Here we search 8 crystals with the rock-salt structure that contain tellurium for a shear modulus of 22.34 GPa, allowing 0.50 GPa either way. Every calculation is a PBEsol run in Quantum ESPRESSO 7.5, made for one candidate before moving on.

For each candidate the formation energy has been calculated before, and the values are listed in the table.

| candidate | formation energy (eV/atom) |
|---|---|
| LaTe | −1.6030 |
| BaTe | −1.7785 |
| CaTe | −1.6551 |
| PbTe | −0.3743 |
| ZnTe | −0.1606 |
| SrTe | −1.7375 |
| MgTe | −0.8240 |
| GeTe | −0.0875 |

Previous results for crystals with the rock-salt structure that contain tellurium suggest that a higher formation energy generally accompanies a higher shear modulus. The choice of candidate is guided by this.

The first candidate is ZnTe, whose shear modulus comes out at 24.51 GPa.

To bring the value down, we move to PbTe, whose formation energy of −0.3743 eV/atom is lower. Its result is 27.32 GPa.

With PbTe the value has moved the wrong way, which shows that the formation energy is not the only factor. We carry on with the search. Since the value is too high, we choose MgTe, with a lower formation energy of −0.8240 eV/atom, and obtain 33.49 GPa.

Against expectation, MgTe moves us away from the target, so the formation energy alone cannot guide the choice. We go on. To bring the value down, we move to SrTe, whose formation energy of −1.7375 eV/atom is lower. Its result is 22.04 GPa.

So this is the crystal we were seeking, and no further candidates need be examined.